This section searches 14 crystals that contain indium for a formation energy of -0.357 eV/atom, with a tolerance of 0.080 eV/atom. Each candidate is calculated in turn with PBEsol using VASP. The mean atomic mass of each candidate is already known and is listed below.

| candidate | structure | mean atomic mass (u) |
|---|---|---|
| InTl5Bi6 | I4/mmm | 199.2 |
| Ga2InN3 | Cmc2_1 | 49.4 |
| In3BSbP3 | P3m1 | 71.2 |
| Li3GaIn2O6 | C2/m | 34.7 |
| YScIn2N4 | P4/mmm | 52.4 |
| In3Cu2Au2Sn | P3m1 | 123.0 |
| GaIn2 | Cmcm | 99.8 |
| Ca2In2O5 | C2/c | 43.3 |
| In8SbAs2P5 | R3m | 84.1 |
| NaIn2 | I4/mmm | 84.2 |
| In3Sb2As | P3m1 | 110.5 |
| Al2InN3 | Immm | 35.1 |
| GaIn4Sb4N | Cm | 103.0 |
| Al3GaIn2As3P3 | Cm | 58.2 |

Within crystals that contain indium, earlier results link a higher mean atomic mass to a higher formation energy in most cases. The candidates are chosen accordingly.

Starting with In8SbAs2P5, the formation energy is found to be -0.160 eV/atom.

Because the result is too high, In3BSbP3 is calculated next. Its mean atomic mass of 71.2 u is lower, and it yields 0.232 eV/atom.

Against the rule of thumb, the result for In3BSbP3 lies further from the target. The mean atomic mass alone does not determine the outcome, so the search proceeds. Because the result is too high, Al2InN3 is calculated next. Its mean atomic mass of 35.1 u is lower, and it yields -0.721 eV/atom.

The last two results, joined by a straight line, point to a mean atomic mass of about 48.9 u. Ga2InN3, with 49.4 u, is the closest remaining candidate and gives -0.417 eV/atom.

This is the crystal that was looked for, and the search ends.